Our goal is a crystal with a maximum atomic spin moment of 0.89 μB, within 0.09 μB, chosen from 12 crystals that contain platinum. The calculations use r2SCAN in VASP, and we run them for one candidate at a time. These calculations did not relax the structures themselves. The structures had already been relaxed with PBE.

The table below lists the density of states near the Fermi level of each candidate, known from earlier calculations.

```json
[
  {"candidate": "VPt3", "structure": "Cu3Au type", "DOS within 0.2 eV of the Fermi level (states/eV per atom)": 0.92},
  {"candidate": "Fe4CoPt3", "structure": "I4/mmm", "DOS within 0.2 eV of the Fermi level (states/eV per atom)": 0.84},
  {"candidate": "FePt", "structure": "R-3m", "DOS within 0.2 eV of the Fermi level (states/eV per atom)": 0.78},
  {"candidate": "MnCoPd3Pt3", "structure": "Pmm2", "DOS within 0.2 eV of the Fermi level (states/eV per atom)": 0.73},
  {"candidate": "Fe3CoPt4", "structure": "C2/m", "DOS within 0.2 eV of the Fermi level (states/eV per atom)": 0.50},
  {"candidate": "CoNiPt2", "structure": "Pmm2", "DOS within 0.2 eV of the Fermi level (states/eV per atom)": 0.91},
  {"candidate": "MnGaNiPt", "structure": "F-43m", "DOS within 0.2 eV of the Fermi level (states/eV per atom)": 0.63},
  {"candidate": "FeCoNiPt", "structure": "Pmmm", "DOS within 0.2 eV of the Fermi level (states/eV per atom)": 0.50},
  {"candidate": "NiPt", "structure": "P4/mmm", "DOS within 0.2 eV of the Fermi level (states/eV per atom)": 1.03},
  {"candidate": "Co2NiPt", "structure": "Cmmm", "DOS within 0.2 eV of the Fermi level (states/eV per atom)": 0.76},
  {"candidate": "Fe2Pt", "structure": "CdI2 type", "DOS within 0.2 eV of the Fermi level (states/eV per atom)": 0.78},
  {"candidate": "Fe5Co3Pt2", "structure": "R-3m", "DOS within 0.2 eV of the Fermi level (states/eV per atom)": 0.88}
]
```

When we choose among the candidates, a pattern from earlier results helps. In crystals that contain platinum, those with a higher density of states near the Fermi level mostly have a smaller maximum atomic spin moment.

To begin, we calculate Fe2Pt and obtain a maximum atomic spin moment of 3.02 μB.

Since the value exceeds the target, the next candidate should have a higher density of states near the Fermi level. The calculation for NiPt, whose density of states near the Fermi level is 1.03 states/eV per atom, gives 0.93 μB.

That is within the tolerance, which means we have found the crystal we wanted.